The aim is a crystal among 15 crystals that contain titanium whose formation energy is -0.81 eV/atom, within 0.10 eV/atom. The formation energy is obtained with r2SCAN in the unnamed plane-wave code for one candidate after another. The table lists the volume per atom of each candidate from earlier calculations.

| candidate | volume per atom (Å³) |
|---|---|
| TiAl (P4/mmm) | 16.058 |
| Ti2AlC (P6_3/mmc) | 13.854 |
| Ba2TiPbO6 (P4/mmm) | 14.251 |
| Sr2HfTiO6 (Pmm2) | 13.087 |
| TiAl6Ru3 (Amm2) | 14.083 |
| Ti2Si3Sn2C3 (R3m) | 15.540 |
| Ti2V2Si4As3P (I4mm) | 14.715 |
| TiRuWC (P6_3mc) | 12.655 |
| TiSn3O8 (Immm) | 11.680 |
| ZrTi3O8 (I-42m) | 10.266 |
| K2TiTeO6 (Amm2) | 12.338 |
| TiTaGe2 (R-3m) | 17.549 |
| Ti3Ta3Al2C4 (P-3m1) | 12.918 |
| Ti3In (P4/mmm) | 18.138 |
| HfTi2TaO8 (Pm) | 11.406 |

For crystals that contain titanium, earlier results link the volume per atom to the formation energy: where the volume per atom is larger, the formation energy is mostly higher. The choice of candidates follows this.

1. The first candidate is TiSn3O8, with a formation energy of -2.21 eV/atom.
2. Too low, so the search moves to a larger volume per atom. TiAl6Ru3, with 14.083 Å³, gives -0.61 eV/atom.
3. The last two results, joined by a straight line, point to a volume per atom of about 13.783 Å³. Ti2AlC, at 13.854 Å³, is the closest left and gives -0.83 eV/atom.

The crystal matches the target of -0.81 eV/atom. The search ends after three runs.